**Selection of a crystal with a given surface energy from films that contain magnesium**

Target: surface energy of 0.306 J/m², tolerance 0.020 J/m². Candidates: 11 films that contain magnesium. Method: PET-OMat-S. Program: UPET. Calculations are made one candidate at a time.

Earlier calculations give the following values of mean nearest-neighbour distance for the candidates.

| candidate | crystal structure | film | mean nearest-neighbour distance (Å) |
|---|---|---|---|
| MgCdSe2(010) | Pmn2_1 | 8.5 Å | 2.593 |
| Mg2ZnHg2Te5(010) | Cm | 4.5 Å | 2.707 |
| Mg3RuC4(100) | Immm | 3.4 Å | 1.767 |
| Mg3Te2S(11-20) | P-3m1 | 4.0 Å | 2.568 |
| MgHg2S3(11-20) | P3m1 | 8.2 Å | 2.467 |
| Mg2CdHgTe4(010) | Cm | 9.3 Å | 2.789 |
| MgZn4Se4S(11-20) | R3m | 6.1 Å | 2.407 |
| Mg2Zn2HgTe5(11-20) | R3m | 9.1 Å | 2.710 |
| MgZnSe2(11-20) | P3m1 | 8.3 Å | 2.466 |
| CaMgSi(001) | Pnma | 8.2 Å | 2.764 |
| Mg2Zn2CdS5(11-20) | R3m | 7.9 Å | 2.357 |

For films that contain magnesium, earlier results indicate that mean nearest-neighbour distance and surface energy mostly move in opposite directions: a larger mean nearest-neighbour distance goes with a lower surface energy. This relation is used to select candidates.

The search begins with Mg2Zn2CdS5(11-20), which gives 0.405 J/m². The value is too high. MgHg2S3(11-20), with its larger mean nearest-neighbour distance of 2.467 Å, is calculated next and yields 0.273 J/m². Linear estimate: target at mean nearest-neighbour distance ≈ 2.440 Å. Nearest remaining candidate: MgZnSe2(11-20), mean nearest-neighbour distance 2.466 Å. Result: 0.312 J/m². This crystal meets the criterion, which concludes the search.